The question is at which biaxial strain in the (110) plane the volume per atom of BaSrTi2O6 (P4mm) reaches 12.445 Å³, within 0.040 Å³. Calculations with PET-OMAD-S in UPET answer it. Runs are available only at the following settings: -2, -1, 0, +1 and +2 %.

At 0 % the result is 12.243 Å³. The result up to now is too low. The relevant fact is that stretching a crystal usually gives it more volume. This points toward +2 %. At +2 % the value is 12.600 Å³. A straight line through the last two runs reaches the target at about +1.1 %. The nearest available setting is +1 %. It gives 12.417 Å³. This lies within the tolerance, and the search ends.